**Finding the share of Cs replaced by Tl at which CsPbBr3 (Pnma) attains a chosen lattice parameter c**

Using PBE in Quantum ESPRESSO, I searched for the share of Cs replaced by Tl at which the calculated lattice parameter c of CsPbBr3 (Pnma) equals 17.0397 Å to within 0.0400 Å. Calculations can be carried out only at the following settings: 0, 25, 50 and 75 %.

My first run used 75 % and gave a value of 16.3887 Å. My first run, at an end of the range of settings, fell short of the target. With every remaining setting on one side of it, I continued with 50 % and obtained 16.7870 Å.

The last two runs, joined by a straight line, point to about 34 %. At 25 %, the closest available setting, I obtained 16.9379 Å. A linear estimate from the last two runs places the target near 8 %. I therefore ran at 0 %, the closest setting available, and obtained 17.1496 Å. For the adjacent settings 0 % and 25 %, the results enclose 17.0397 Å but remain outside the tolerance. I found the closest agreement for 25 %, with 16.9379 Å. Linear interpolation between 0 % and 25 % suggests that the target corresponds to about 13 %.